### Effect of strain along [11-20] under uniaxial stress on the density of Ag2O (CdI2 type), with a target value in view

The aim is to find the strain along [11-20] under uniaxial stress at which Ag2O (CdI2 type) has a density of 9.084 g/cm³, to within 0.005 g/cm³. I use r2SCAN in the unnamed code. The settings I can compute are limited to -2, -1, 0, +1 and +2 %.

I start at 0 % and obtain 9.030 g/cm³. So far the result is too low. Because stretching a crystal usually lowers its density, the next run used -2 %. It gives 9.081 g/cm³. This result lies within the tolerance of the target, and I stop after two runs.